## Nb6Fe7 (R-3m): solving for the biaxial strain in the (0001) plane at a given density

Find the biaxial strain in the (0001) plane for which the density of Nb6Fe7 (R-3m) is 8.763 g/cm³, to within 0.020 g/cm³. The density comes from PBE calculations in VASP. The available settings are -1, 0, +1 and +2 %. There are no runs at any other setting.

At 0 %, the result is 8.648 g/cm³.

The value so far is too low. Since stretching a crystal usually lowers its density, the next setting to try is -1 %, on the side that this points to. It gives 8.754 g/cm³.

That is close enough to 8.763 g/cm³, within the tolerance, so the search ends after two runs.